Using PBEsol in the unnamed code, we searched for the share of O replaced by S giving a gap between filled and empty levels of 1.91 eV for Al4CO4 (Cmc2_1), to within 0.05 eV. The available runs covered 0, 3.12, 6.25 and 12.5 % and no other settings.

We started at 3.12 %, which gave 2.73 eV. As the value was too high and the direction unclear, we made a second run at 12.5 %. The result was 1.80 eV.

The target lay between the results at 3.12 % and 12.5 %, so the next run was at 6.25 %, between them. It gave 2.04 eV. The target of 1.91 eV fell between the results of two adjacent settings, 6.25 % and 12.5 %. Neither was within the tolerance, so the search found no setting. The closest result, 1.80 eV, came from 12.5 %. A linear estimate placed the target near 9.6 %.

The runs are listed below in the order in which they were done.

| share replaced (%) | gap between filled and empty levels (eV) |
|---|---|
| 3.12 | 2.73 |
| 12.5 | 1.80 |
| 6.25 | 2.04 |